The task is to find, among 11 crystals of space group Cc that contain nitrogen, one with a mean nearest-neighbour distance of 1.7691 Å ± 0.0100 Å. The candidates are calculated one after another with SevenNet-l3i5 in SevenNet. The following table gives the known mean atomic mass of every candidate.

| candidate | mean atomic mass (u) |
|---|---|
| CrMoN2 | 43.99 |
| GaAl3N4 | 25.84 |
| Si3Ge3N8 | 29.59 |
| HfSi2N4 | 41.53 |
| AlGa2N3 | 34.74 |
| HfGeN2O | 59.03 |
| HfTiN2O | 54.07 |
| TiSiN2O | 23.99 |
| SiGeN2O | 28.95 |
| GeCN2O | 25.73 |
| ZrSiN2O | 32.66 |

Among crystals of space group Cc that contain nitrogen, earlier results show a common trend: the higher the mean atomic mass, the larger the mean nearest-neighbour distance, in most cases. This trend directs the search. For SiGeN2O, chosen first, the result is 1.7054 Å. The last value is too low. Choosing a higher mean atomic mass leads to AlGa2N3, with a mean atomic mass of 34.74 u, which gives 1.9237 Å. A straight line through the last two results puts the target at a mean atomic mass of about 30.64 u. Of the remaining candidates, Si3Ge3N8 comes nearest (29.59 u) and gives 1.7662 Å. Since this value is within the tolerance of the target, the crystal is the one sought, found after three runs.